Calculations with WC in SIESTA were used to establish at which pressure the lattice parameter a of PbSb2O6 (P-31m) comes to 5.3925 Å, with a tolerance of 0.0020 Å. Only the settings 0, 2.5, 5 and 7.5 GPa can be used for the runs.

An initial calculation at 0 GPa resulted in 5.4113 Å. It is known that pressure usually shortens the lattice parameters. Because the current value is too high, 5 GPa was chosen next, and it yielded 5.3783 Å. From a straight line through the last two points, the target is expected at approximately 2.8 GPa, so the nearest available setting, 2.5 GPa, was used next, giving 5.3928 Å. The target of 5.3925 Å is thereby met within the tolerance, and the search was stopped.